Finding the biaxial strain in the (001) plane that gives WMoO6 (P4mm) a chosen mean nearest-neighbour distance

This section looks for the biaxial strain in the (001) plane at which WMoO6 (P4mm) has a mean nearest-neighbour distance of 1.85 Å. A deviation of 0.01 Å is allowed. The calculations use PBE in VASP. The calculations can only be done at -1.2, 0, +1.2 and +2.4 %.

The search begins at 0 %. Here the result is 1.82 Å. So far the result is too low. Since stretching a crystal usually moves its atoms apart, the next setting should be +1.2 %. The run with +1.2 % gives 1.83 Å. The last step was in the right direction. More of the same change is needed. The run at +2.4 % gives 1.85 Å. The result matches 1.85 Å within the tolerance. So the search stops after three runs.